# Finding the biaxial strain in the (0001) plane that gives SiGe3Sn6 (R3m) a chosen volume per atom

Using PBE in VASP, we search for the biaxial strain in the (0001) plane at which the volume per atom of SiGe3Sn6 (R3m) equals 30.69 Å³, give or take 0.05 Å³. Calculations are available only at -0.8, 0, +0.8 and +1.6 %, so the answer has to be one of these settings.

The first run, at 0 %, gives 31.07 Å³. The value so far is too high. Since stretching a crystal usually gives it more volume, the next setting to try is −0.8 %, which gives 30.71 Å³. We have thus reached 30.69 Å³ within the tolerance, and the search finishes here.